I want to find, among 14 crystals that contain hafnium, one with a longitudinal speed of sound of 5.436 km/s within 0.080 km/s. Each candidate is calculated separately with MACE-MPA-0 in MACE.

Here is the volume per atom of each candidate as known from earlier calculations.

```json
[
  {"candidate": "Hf2Mo3N5", "structure": "I4/mmm", "volume per atom (Å³)": 11.1},
  {"candidate": "Sr3Hf2TaO9", "structure": "P4/mmm", "volume per atom (Å³)": 13.9},
  {"candidate": "Hf4Ni7Ge6", "structure": "Im-3m", "volume per atom (Å³)": 14.5},
  {"candidate": "HfNb2MnP2", "structure": "Pmn2_1", "volume per atom (Å³)": 15.1},
  {"candidate": "Ba2SrHf3O9", "structure": "P4/mmm", "volume per atom (Å³)": 14.6},
  {"candidate": "HfTa2V2C5", "structure": "Imm2", "volume per atom (Å³)": 10.6},
  {"candidate": "Zr3Hf4N7", "structure": "R-3m", "volume per atom (Å³)": 11.9},
  {"candidate": "Ba2HfTe4", "structure": "I4/mmm", "volume per atom (Å³)": 38.6},
  {"candidate": "HfTa2NbO8", "structure": "Imm2", "volume per atom (Å³)": 12.3},
  {"candidate": "HfCoSi2Ge2", "structure": "R3m", "volume per atom (Å³)": 16.2},
  {"candidate": "HfGeSn2O8", "structure": "Pmmm", "volume per atom (Å³)": 12.0},
  {"candidate": "ZrHf2NbN4", "structure": "Pmm2", "volume per atom (Å³)": 11.7},
  {"candidate": "Hf2SiN4", "structure": "Cc", "volume per atom (Å³)": 11.7},
  {"candidate": "Zr2HfSiO8", "structure": "Pmmm", "volume per atom (Å³)": 11.9}
]
```

I choose using a trend from earlier results for crystals that contain hafnium: where the volume per atom is larger, the longitudinal speed of sound is mostly lower.

1. First I calculate HfNb2MnP2: 5.247 km/s.
2. The value is too low, so the next candidate is Sr3Hf2TaO9, with a smaller volume per atom of 13.9 Å³. It yields 6.160 km/s.
3. To bring the value down I need a larger volume per atom, so I calculate Ba2SrHf3O9 (14.6 Å³) and find 6.073 km/s.

Answer: no match found. Going by the results so far and the rule I followed, the volume per atom of the wanted crystal should lie between 14.6 Å³ and 15.1 Å³. No untried candidate falls in this interval. The nearest value came from HfNb2MnP2, with 5.247 km/s.